We search 12 films that contain selenium for a minimum direct gap of 1.208 eV, allowing 0.050 eV either way. One candidate at a time, the minimum direct gap is calculated with PBE in GPAW 26.7.0.

For each candidate, the mean nearest-neighbour distance is already known from earlier calculations. The values are collected in the following table.

```
candidate,crystal structure,film,mean nearest-neighbour distance (Å)
PbSe(001),rock salt,18.6 Å,2.93
Cd2SeS(11-20),P3m1,4.3 Å,2.51
ZnHgSeS(11-20),P3m1,8.3 Å,2.40
Ge2SnTe2Se(010),Cm,8.5 Å,2.74
Pb2TeSe(11-20),R-3m,4.5 Å,2.91
Pb5Se4S(100),Immm,4.4 Å,2.82
GeSe2(110),I-42d,12.8 Å,2.35
Cd3SeS2(11-20),P3m1,4.3 Å,2.50
Na3PSe4(100),P-42_1c,11.1 Å,2.51
MgSe(110),rock salt,11.7 Å,2.63
GePbSe2(110),P4/mmm,11.9 Å,2.71
TlBiSeS(100),C2/m,15.1 Å,2.91
```

For films that contain selenium, earlier results point to an opposite trend: a larger mean nearest-neighbour distance mostly means a smaller minimum direct gap. That trend guides our choice. The search opens with TlBiSeS(100), whose calculated minimum direct gap is 0.802 eV. That is too low, so next we take a crystal with a smaller mean nearest-neighbour distance: Ge2SnTe2Se(010), whose mean nearest-neighbour distance is 2.74 Å. It gives 0.787 eV. With Ge2SnTe2Se(010) we ended up further from the target, contrary to the rule of thumb. Clearly mean nearest-neighbour distance does not decide everything, and we continue. We are too low, which points to a crystal with a smaller mean nearest-neighbour distance. With 2.51 Å, Cd2SeS(11-20) fits, and it gives 2.215 eV. The value lies above the target, so we turn to GePbSe2(110), whose mean nearest-neighbour distance of 2.71 Å is larger. It comes out at 0.861 eV. From a straight line through the previous two results, the target should sit at a mean nearest-neighbour distance near 2.66 Å. The best match left is MgSe(110), whose mean nearest-neighbour distance is 2.63 Å, and it gives 1.196 eV. This is the crystal that meets the target, found after five runs.